For CdCN2 (R-3m), the share of Cd replaced by Zn is to be found at which the band gap equals 4.27 eV within 0.01 eV. To this end, a series of calculations is performed in VASP with DD-r2SCANH. Prior to these calculations, the crystal structures were relaxed with r2SCAN. Runs were possible at 0, 33.3, 66.7 and 100 % only, and the discussion below is confined to these settings.

The search begins at 66.7 %, where the result is 4.37 eV. This value is above the target, and a single run does not reveal in which direction the setting should change. A second calculation is therefore made at 100 %, giving 4.26 eV. With this result, the target of 4.27 eV is met within the tolerance, and the search concludes after two runs.